The biaxial strain in the (0001) plane at which TaVSe4 (P-6m2) attains a prescribed density

For TaVSe4 (P-6m2), the biaxial strain in the (0001) plane is sought at which the density equals 7.707 g/cm³ within a tolerance of 0.020 g/cm³. The calculations use PBE+D3(BJ) in VASP. At settings other than -1.6, -0.8, 0, +0.8 and +1.6 %, no runs could be done.

Starting at +0.8 %, one obtains 7.535 g/cm³.

It is known that stretching a crystal usually lowers its density. With the current value too low, the search therefore moves to -0.8 %, where the result is 7.720 g/cm³.

This result is close enough to the target of 7.707 g/cm³, so the search stops here, after two runs in total.